At which biaxial strain in the (001) plane does the volume per atom of Al2Ga3InN6 (Cm) come to 12.472 Å³, within 0.050 Å³? Calculations with PET-OMat-S in UPET answer this. Keep in mind that calculations are possible at -3, -1.5, 0, +1.5 and +3 % only.

We start at +1.5 % and obtain 12.245 Å³. So far the result is too low, and it is known that stretching a crystal usually gives it more volume. The search therefore continues with +3 % and obtains 12.473 Å³. This result lies within the tolerance, and the search ends here. Exactly 12.472 Å³ corresponds, by interpolation between the runs, to about +2.99 %.